At which biaxial strain in the (11-20) plane the volume per atom of AlGaIn2O6 (P-6m2) reaches 11.817 Å³, within 0.030 Å³, is determined below by a series of SevenNet-l3i5+D3(BJ) calculations in SevenNet. The available runs are restricted to the settings -1.5, 0, +1.5 and +3 %.

At 0 %, the first run yields 11.426 Å³.

It is known that stretching a crystal usually gives it more volume. With the present value too low, the appropriate next setting is +1.5 %, and it gives 11.603 Å³.

The last two results, joined by a straight line, reach the target at roughly +3.3 %. At +3 %, the nearest available setting, the result is 11.797 Å³.

The result agrees with the target of 11.817 Å³ within the tolerance, so no further run is needed.